**Matching a target mean nearest-neighbour distance among crystals that contain aluminium**

The task is to find, among 13 crystals that contain aluminium, one with a mean nearest-neighbour distance of 2.567 Å ± 0.030 Å. Candidates are calculated one by one with r2SCAN in the unnamed code.

The mean atomic mass of each candidate is already known:

| candidate | mean atomic mass (u) |
|---|---|
| AlRu2Ge (P4/mmm) | 75.44 |
| AlB4As2P3 (R3m) | 31.30 |
| AlGa2As3 (I-4m2) | 65.20 |
| La3Ti2AlO9 (P4/mmm) | 45.56 |
| CaAlNO (Pmc2_1) | 24.27 |
| Al2GaInO6 (P-6m2) | 33.45 |
| Li2Al2Te3Se (C2) | 66.20 |
| HfAlC2 (P-6m2) | 57.37 |
| LaAl3Hg (I4mm) | 84.09 |
| Al5RhMo2 (P4/mmm) | 53.72 |
| ZnAlCuSb2 (Pmmm) | 79.89 |
| Al2InB2N5 (R3m) | 26.04 |
| Ti2Al2NiCu2Pt (P-4m2) | 66.32 |

Earlier results on crystals that contain aluminium give a trend. Where the mean atomic mass is higher, the mean nearest-neighbour distance is mostly larger. The choice of candidate follows it.

First comes ZnAlCuSb2, with a mean nearest-neighbour distance of 2.680 Å. Since this exceeds the target, the search moves to a lower mean atomic mass. AlRu2Ge has 75.44 u and gives 2.583 Å. This crystal is the one sought. No further candidates need checking.